Which of 9 crystals that contain scandium has a minimum direct gap of 2.31 eV, within 0.07 eV? We calculate the minimum direct gap one candidate at a time with PBE in GPAW.

Earlier calculations provide the following formation energies for the candidates.

\begin{tabular}{lr}
\hline
candidate & formation energy (eV/atom) \\
\hline
ScCuF4 (R-3m) & -2.77 \\
ScTaO4 (P-4m2) & -3.03 \\
SrSc2TiO6 (R32) & -3.07 \\
Y2Sc3InN6 (Cm) & -1.42 \\
Sc2Sn2Se5 (Cm) & -1.07 \\
ScNbO4 (P2\_1/c) & -2.93 \\
LiScCoH5 (P4/nmm) & -0.40 \\
ScTaPd2Si2 (R3m) & -0.58 \\
Sc3Al3In2N8 (Cm) & -0.94 \\
\hline
\end{tabular}

For crystals that contain scandium, earlier results suggest that the minimum direct gap is mostly smaller where the formation energy is higher, and the search follows this trend.

The first candidate is ScCuF4, with a minimum direct gap of 0.76 eV.

The value is too low, and SrSc2TiO6, having a lower formation energy of -3.07 eV/atom, is therefore examined. It gives 2.35 eV.

The search ends here, since this crystal is the one that matches 2.31 eV.